### The search for a given band gap among crystals that contain silicon

The question considered here is which of 8 crystals that contain silicon reaches a band gap of 3.89 eV to within 0.20 eV. Calculations in Quantum ESPRESSO with revPBE address it, candidate by candidate. Structural relaxation had been carried out beforehand with PBEsol, and the resulting structures were used without further change. The table below gives the mean atomic mass of the candidates, known before the search begins.

| candidate | mean atomic mass (u) |
|---|---|
| Si3GeO8 (C2/m) | 23.7 |
| CoPd5Si2Ge (Amm2) | 80.0 |
| Si3GeSn2C4 (R3m) | 44.2 |
| Co2Ni2Si3Ge (Pm) | 49.0 |
| FeSi (P2_13) | 42.0 |
| Si2GeO6 (C222) | 25.0 |
| Si6GeSnO16 (C2/m) | 25.7 |
| LaNi2Si2 (Fmmm) | 62.5 |

For crystals that contain silicon, previous results suggest that the mean atomic mass and the band gap tend to move in opposite directions: those with a higher mean atomic mass mostly have a smaller band gap. This serves as a guide in the present search.

1. The calculation for Co2Ni2Si3Ge, taken first, gives 0.00 eV.
2. To raise the result, a candidate with a lower mean atomic mass is selected, namely Si3GeO8 (23.7 u). It yields 3.86 eV.

The result matches the target of 3.89 eV within the tolerance, so this crystal is identified as the one sought.